## ZrTi7N8 (P2/m): search over strain along [001] under uniaxial stress for a target volume per atom

Goal: a volume per atom of 9.810 Å³ (within 0.008 Å³) for ZrTi7N8 (P2/m), to be reached by adjusting the strain along [001] under uniaxial stress. All runs used PBEsol in VASP 6.6.1. Settings available for the runs: 0, +1.2, +2.4 and +3.6 %. Nothing in between could be run.

A first calculation at 0 % gave 9.636 Å³.

So far the result was too low. It is known that stretching a crystal usually gives it more volume. On that basis +1.2 % was chosen next. It gave 9.691 Å³.

From a straight line through the last two points, the target lay at about +3.8 %. At +3.6 %, the nearest available setting, the result was 9.805 Å³.

This result was close enough to the target of 9.810 Å³, within the tolerance, and the search was finished.